From a set of 13 point defects in crystals that contain oxygen, a crystal with a substitution energy of 0.819 eV, allowing a deviation of 0.200 eV, is to be found. Each candidate is calculated individually in the unnamed plane-wave code at the r2SCAN+D3(BJ)-ATM level.

For each candidate, the distance to the site's neighbours obtained in earlier calculations is shown below.

```
candidate	crystal structure	defect	mean distance to neighbours (Å)
AlAgO2	Pna2_1	S-doped, cell of 32 atoms	2.24
InGaZnO4	R3m	Re-doped, cell of 28 atoms	2.05
Si2N2O	Cmc2_1	Se-doped, cell of 60 atoms	2.21
SrBi2O6	P-31m	Ge-doped, cell of 27 atoms	1.90
Ba2LaTaO6	R-3	Se-doped, cell of 30 atoms	2.69
BaSrZr2O6	I-42m	Hf-doped, cell of 40 atoms	2.08
ZrO2	rutile	La-doped, cell of 24 atoms	2.34
IrO2	P4_2/mnm	N-doped, cell of 24 atoms	1.92
Ba2In2O5	Ima2	Ge-doped, cell of 36 atoms	1.98
ZnGeO3	R3c	Ga-doped, cell of 40 atoms	1.94
La2MgGeO6	R-3	In-doped, cell of 40 atoms	2.09
MgWO4	P2/c	Cu-doped, cell of 24 atoms	2.08
ZrSiO4	I4_1/a	As-doped, cell of 24 atoms	2.24
```

The choice of candidates is guided by earlier results for point defects in crystals that contain oxygen, in which a larger distance to the site's neighbours mostly goes with a higher substitution energy.

1. The first candidate is Se-doped Si2N2O, for which a substitution energy of 4.873 eV is obtained.
2. The last result exceeds the target. A candidate with a smaller distance to the site's neighbours is therefore calculated: Ge-doped SrBi2O6 (1.90 Å), which yields −0.759 eV.
3. Drawing a straight line through the last two points, the target should sit near a distance to the site's neighbours of 1.99 Å. Ge-doped Ba2In2O5 is nearest among those left, with 1.98 Å, and comes out at 0.993 eV.

The search ends here, since this crystal reaches the target of 0.819 eV within the tolerance after three runs.